# Using the pressure to bring the mean nearest-neighbour distance of GeSn (zinc blende) to a wanted value

For GeSn (zinc blende), we look for the pressure at which the mean nearest-neighbour distance comes to 2.6241 Å, allowing a deviation of 0.0040 Å. Each run uses PBE in GPAW 26.7.0. Calculations are available only at the following settings: 0, 1.5, 3, 4.5 and 6 GPa.

A first calculation at 0 GPa returns 2.6871 Å. Recall that pressure usually brings the atoms closer together. The value so far being too high, the next run takes 3 GPa, and the result is 2.6366 Å. That step went the right way but not far enough, so the next run is at 4.5 GPa, further on. It gives 2.6160 Å. Here the search ends without success. The results for 3 GPa and 4.5 GPa, two neighbouring settings, bracket the target of 2.6241 Å, and neither is close enough. We report 4.5 GPa as the closest, with 2.6160 Å. A straight line between the two would reach the target at about 3.9 GPa.